We look for the share of Sb replaced by As that gives Al5GaSb6 (Pm) a density of 3.82 g/cm³, within 0.02 g/cm³. Each run is a SevenNet-l3i5 calculation in SevenNet. Runs were possible at a fixed set of settings only. These were 0, 16.7, 50, 83.3 and 100 %.

The search begins at 0 %, with a result of 4.29 g/cm³. With 50 %, the value is 4.05 g/cm³. This setting comes next because the first run, at one end of the range, gave a value that was too high. Only one side was left to try. A straight line through the last two runs hits the target at about 98 %. The nearest available setting is 100 %. It gives 3.83 g/cm³. The target is reached, and the search ends after three runs.